Here we search 17 crystals that contain arsenic for one with a density of 5.578 g/cm³, with a tolerance of 0.200 g/cm³. Each step is a PET-OMat-S+D3(BJ) calculation in UPET 0.3.1 for a single candidate.

Here is the mean atomic mass of each candidate, known before the search begins.

```
candidate	mean atomic mass (u)
GaIn4AsP4 (Cm)	72.8
Al2Ga2AsP3 (Pm)	45.2
Ga3SbAsP (Imm2)	72.8
AlGa2InAs4 (P-42m)	72.6
Al3InAs4 (Cm)	61.9
Bi4AsTe4I (C2/m)	154.8
Ba4Zn2Bi2AsP (Cm)	120.4
AlIn3As2P2 (Amm2)	72.9
Al2GaAs3 (P3m1)	58.1
RuAs2 (Pnnm)	83.6
Ga2BiAs (P-4m2)	105.8
Al2BAsP2 (I-4m2)	33.6
ScAsTeSe2 (R3m)	81.1
CaBe2As2 (P-3m1)	41.6
AlIn4Sb3As2 (R3m)	100.1
AlGa2SbAs2 (P3m1)	73.0
AlB5As6 (Amm2)	44.2
```

Earlier results tell us something helpful about crystals that contain arsenic: those with a higher mean atomic mass mostly have a higher density. We let this guide the search.

To begin, we take AlGa2SbAs2, which gives 4.850 g/cm³. The result is below the target. Following the rule of thumb, we move to a higher mean atomic mass and choose ScAsTeSe2 (81.1 u), which gives 5.607 g/cm³. This crystal matches the target closely enough, and the search is complete.